For AgGaS2 (I-42d), a density of 4.074 g/cm³ is wanted, within 0.040 g/cm³. The share of Ga replaced by Al that gives it is found from r2SCAN calculations in VASP 6.6.1. Available settings: 0, 25, 50, 75 and 100 %. No other settings can be run.

The first run is made at 50 %. It gives 4.290 g/cm³. This is too high. From one run, the direction is not known. So a second run is made at 100 %. It gives 3.902 g/cm³. The last two runs are joined by a straight line. It meets the target at about 78 %. At 75 %, the nearest setting, 4.097 g/cm³ is found. The tolerance is met, so no further runs are needed.